In this part we want to find which of 10 crystals of space group I-4 that contain oxygen has a mean nearest-neighbour distance of 1.85 Å, within 0.01 Å. The mean nearest-neighbour distance is calculated for one candidate at a time with PET-OMat-S in UPET.

For every candidate the mean atomic mass is already known, and we list it here.

| candidate | mean atomic mass (u) |
|---|---|
| SiGeO4 | 27 |
| ZrHfGe2O8 | 45 |
| BeSO4 | 18 |
| WMoPb2O8 | 69 |
| BPO4 | 18 |
| SnSiO4 | 35 |
| VBO4 | 21 |
| TiSiO4 | 23 |
| LuYV2O8 | 41 |
| AlNO4 | 17 |

Earlier results for crystals of space group I-4 that contain oxygen show that those with a higher mean atomic mass mostly have a larger mean nearest-neighbour distance. We used this to guide which candidate to try. For SnSiO4, our first candidate, we get a mean nearest-neighbour distance of 1.69 Å. The result is too low. LuYV2O8, with a mean atomic mass of 41 u, is a candidate with a higher mean atomic mass, and it gives 1.85 Å. Since this is within the tolerance of the target, we can stop here.